# Finding a wanted minimum direct gap among crystals that contain silicon

I have 12 crystals that contain silicon to choose from and want one with a minimum direct gap of 2.44 eV, within 0.10 eV. The minimum direct gap is calculated with PBE in SIESTA, candidate by candidate. The geometries were fixed in advance by a relaxation with PBEsol, and these calculations used them as they were.

For every candidate I already know the mean atomic mass, as the following table shows.

```
candidate   structure  mean atomic mass (u)
Y2Si2O7          C2/m                  31.5
Si3Ge3N8           Pm                  29.6
Mg2SiSnAs4        I-4                  61.9
Si3Ge3N8           Cc                  29.6
HfSiGeSnO8       Imm2                  43.8
Si3N4           I-43d                  20.0
Os2Si3          P-4c2                  92.9
La2ZnSiO6      P4/mmm                  46.7
HfSi3C4          P3m1                  38.8
Zr3Si3N8           R3                  33.6
Si3GeO8          P321                  23.7
Hf2SiGeO8         I-4                  48.8
```

Earlier results for crystals that contain silicon show that those with a higher mean atomic mass mostly have a smaller minimum direct gap. I use this to guide my choice.

I begin the search with La2ZnSiO6 and obtain a minimum direct gap of 1.78 eV. Since the value is too low, I choose a crystal with a lower mean atomic mass, namely HfSi3C4 at 38.8 u. Its result is 1.26 eV. For HfSi3C4 the result went against the rule of thumb and away from the target. This tells me that more than the mean atomic mass matters, and I go on with the search. To bring the value up, I go to a crystal with a lower mean atomic mass: Si3GeO8 (23.7 u). It gives 4.61 eV. If I draw a straight line through the last two results, the target falls at a mean atomic mass of about 33.5 u. The closest remaining candidate is Zr3Si3N8, at 33.6 u, and it yields 2.45 eV. This candidate is the one I wanted, found after four runs.